The aim of this series of runs is to find the share of Ba replaced by Sr at which the formation energy of Ba3PbO (Pm-3m) reaches −1.415 eV/atom, within 0.006 eV/atom. Each run is a PBEsol calculation in VASP. Because runs are possible only at 0, 33.3, 66.7 and 100 %, any setting outside this list lies beyond what the data set can address.

The first run, at 100 %, gives −1.530 eV/atom. The search began at one end of the settings, where the result turned out too low. Only one direction was left open after that, and the following run, at 33.3 %, gave −1.436 eV/atom. That step moved toward the target without reaching it. Going further in the same direction, the run at 0 % gives −1.417 eV/atom. As this lies within the tolerance of the target, the search ended at this point.